To identify which of 11 crystals of two elements has a minimum direct gap of 4.71 eV within 0.20 eV, we calculate the candidates one at a time with rSCAN in GPAW 26.7.0. The calculations start from structures relaxed with PBEsol. We list the known mean atomic mass of all candidates below.

```
candidate          mean atomic mass (u)
Al2O3 (R-3c)                      20.39
SiO2 (P4_12_12)                   20.03
GaP (zinc blende)                 50.35
RuSi (P2_13)                      64.58
CaO (rock salt)                   28.04
MgTe (wurtzite)                   75.95
GeO2 (I4_1/amd)                   34.88
GeO2 (P4_12_12)                   34.88
CuH (wurtzite)                    32.28
La2O3 (P-3m1)                     65.16
AlN (wurtzite)                    20.49
```

Earlier results for crystals of two elements show that those with a higher mean atomic mass mostly have a smaller minimum direct gap, and this trend guides the choice among the candidates.

A first calculation for GeO2 (I4_1/amd) gives 3.56 eV. This is too low, so we turn to a crystal with a lower mean atomic mass: AlN, with 20.49 u, gives 4.89 eV. With this result, the search finds the crystal that matches the target of 4.71 eV.